The question here is which of 14 crystals that contain molybdenum has a formation energy of -0.601 eV/atom, within 0.040 eV/atom. The formation energy is calculated one candidate at a time with LDA in VASP 6.6.1. For each candidate, the mean nearest-neighbour distance is already known from previous calculations. The values are:

<table>
<tr><th>candidate</th><th>mean nearest-neighbour distance (Å)</th></tr>
<tr><td>Ta2W2Mo2As5P (Cm)</td><td>2.514</td></tr>
<tr><td>ZrTi2MoSi4 (Pmm2)</td><td>2.557</td></tr>
<tr><td>Ta2MoCN2 (Amm2)</td><td>2.043</td></tr>
<tr><td>Ni4Mo (I4/m)</td><td>2.477</td></tr>
<tr><td>NbMo3C2N2 (Pm)</td><td>2.164</td></tr>
<tr><td>MoN (P6_3mc)</td><td>2.124</td></tr>
<tr><td>Nb3Mo (Fm-3m)</td><td>2.777</td></tr>
<tr><td>WMoC (I-4m2)</td><td>2.063</td></tr>
<tr><td>Pt2WMo (P4/mmm)</td><td>2.694</td></tr>
<tr><td>RuMo7 (Im-3m)</td><td>2.683</td></tr>
<tr><td>AgIrWMo (Pmm2)</td><td>2.736</td></tr>
<tr><td>WMoTe2Se2 (P-6m2)</td><td>2.606</td></tr>
<tr><td>TaCo12Mo3 (R-3m)</td><td>2.472</td></tr>
<tr><td>WMoSi2Ge2 (Amm2)</td><td>2.612</td></tr>
</table>

In earlier results for crystals that contain molybdenum, crystals with a larger mean nearest-neighbour distance were mostly found to have a higher formation energy. This is taken into account when selecting the next candidate. For Pt2WMo, the first crystal calculated, the result is -0.256 eV/atom. That is above the target, so we choose TaCo12Mo3, whose mean nearest-neighbour distance of 2.472 Å is smaller. It gives -0.180 eV/atom. Contrary to the rule of thumb, TaCo12Mo3 lies further from the target than before. So the mean nearest-neighbour distance does not decide alone, and we go on. Since the value is too high, the next candidate is MoN, with a smaller mean nearest-neighbour distance of 2.124 Å. Its result is -0.856 eV/atom. This is too low, so a crystal with a larger mean nearest-neighbour distance is next: NbMo3C2N2, whose mean nearest-neighbour distance is 2.164 Å. It gives -0.590 eV/atom. This crystal is the one sought, and the search ends with four runs in total.